Which of the crystals of space group P-4m2 that contain phosphorus has the wanted elastic constant C11?

Here the question is which of 12 crystals of space group P-4m2 that contain phosphorus reaches an elastic constant C11 of 146 GPa, within 3 GPa. The candidates are calculated with PET-OMat-S in UPET, one at a time. Earlier calculations already give the formation energy of each candidate, as listed in the table below.

```
candidate  formation energy (eV/atom)
Li2MnCoP2                       −0.68
Al2AsP                          −0.55
Ga2SbP                          −0.21
In2AsP                          −0.23
Al2SbP                          −0.32
Fe2PCl                           0.06
InAuP2                           0.05
Ga2AsP                          −0.37
In2SbP                          −0.13
B2PN                            −0.32
Li2CrCoP2                       −0.62
Ni2PCl                          −0.28
```

The choice is guided by earlier results for crystals of space group P-4m2 that contain phosphorus. In these, a higher formation energy mostly comes with a lower elastic constant C11. The first candidate is Al2AsP, with an elastic constant C11 of 139 GPa. As the value falls short of the target, a crystal with a lower formation energy is chosen next. This is Li2CrCoP2, at −0.62 eV/atom, and the result is 117 GPa. The rule of thumb does not hold for Li2CrCoP2, whose result lies further from the target. Clearly more than the formation energy counts here, and we continue. As the value falls short of the target, a crystal with a lower formation energy is chosen next. This is Li2MnCoP2, at −0.68 eV/atom, and the result is 148 GPa. This crystal therefore meets the target, and the search stops after three runs.